Finding a crystal with a chosen shortest interatomic distance among crystals that contain barium

Here we have 11 crystals that contain barium, and we look for one with a shortest interatomic distance of 1.40 Å, within 0.03 Å. The shortest interatomic distance is calculated for one candidate at a time with PBEsol in the unnamed plane-wave code.

The mean atomic mass is already known for every candidate. Here it is:

| candidate | structure | mean atomic mass (u) |
|---|---|---|
| BaZrO3 | cubic perovskite | 55.3 |
| BaMoO3 | cubic perovskite | 56.3 |
| BaZnBO3F | P-6 | 40.1 |
| BaBiO3 | C2/m | 78.9 |
| BaAg2GeS4 | I-42m | 69.2 |
| BaF2 | P6_3/mmc | 58.4 |
| BaO | zinc blende | 76.7 |
| BaO | NiAs type | 76.7 |
| BaF2 | Pnma | 58.4 |
| BaSnO3 | cubic perovskite | 60.8 |
| BaTe | rock salt | 132.5 |

Earlier results for crystals that contain barium show that those with a higher mean atomic mass mostly have a larger shortest interatomic distance. We use this to guide our choice.

1. Our first candidate, BaTe, gives 3.47 Å.
2. That is too high, so next we try a crystal with a lower mean atomic mass: BaZrO3, whose mean atomic mass is 55.3 u. It gives 2.09 Å.
3. Too high. So we look for a lower mean atomic mass and choose BaZnBO3F, at 40.1 u. Its result is 1.38 Å.

The result for BaZnBO3F is 1.38 Å, which meets the target. We can stop here, after three runs.